Which of 12 crystals that contain oxygen has a volume per atom of 21.2 Å³, within 0.5 Å³? This is found by calculations with PBE+U in VASP 6.6.1, one candidate at a time. The mean atomic mass is already known for each candidate. It is listed below.

```
candidate            mean atomic mass (u)
LiCo11O17 (R3m)                     31.97
KMnP3O9 (P-6c2)                     23.64
La2CrCoO6 (R-3)                     48.47
VPb3O4F3 (R3)                       72.14
Ta2Zn2Ni2O9 (P-3c1)                 50.27
NiCO3 (R-3c)                        23.74
Rb2Sc2Cr2O7 (P-3m1)                 36.68
BaZrAl2O6 (R32)                     37.85
MnFeW2O8 (C2/m)                     50.54
Cs2CrAg2O4 (C2/m)                   66.39
V2Cu4O7 (C222_1)                    36.00
LiMg6MnO8 (P4/mmm)                  20.98
```

Earlier results for crystals that contain oxygen show that those with a higher mean atomic mass mostly have a larger volume per atom. This is used to guide the choice.

The first choice is Cs2CrAg2O4, with a result of 19.8 Å³. The result is too low. A higher mean atomic mass is therefore sought. VPb3O4F3 is chosen (72.14 u), and it gives 20.9 Å³. This crystal meets the requirement. The search is finished after two runs.